# Screening crystals of space group P-6m2 that contain ruthenium for a target density of states near the Fermi level

Which of 9 crystals of space group P-6m2 that contain ruthenium has a density of states near the Fermi level of 0.757 states/eV per atom, within 0.009 states/eV per atom? The density of states near the Fermi level is calculated with PBE in Quantum ESPRESSO, one candidate at a time. All crystal structures had been relaxed with PBEsol before these calculations. Listed below: the known mean atomic mass of all candidates.

| candidate | mean atomic mass (u) |
|---|---|
| RhRu5 | 101.38 |
| CoNiRu2 | 79.94 |
| Ru4SiGe | 84.17 |
| CoIrRu2 | 113.32 |
| CoRu5 | 94.05 |
| RhRu3 | 101.53 |
| IrRu3 | 123.86 |
| PtRu3 | 124.57 |
| IrRu5 | 116.26 |

For crystals of space group P-6m2 that contain ruthenium, a higher mean atomic mass has mostly gone with a lower density of states near the Fermi level in earlier results. The choice is guided by that.

A first calculation, for IrRu5, returns 0.815 states/eV per atom.

With the value too high, IrRu3 is tried next for its higher mean atomic mass of 123.86 u. Result: 0.754 states/eV per atom.

This is the crystal that was looked for. It meets 0.757 states/eV per atom, and the search needed two runs.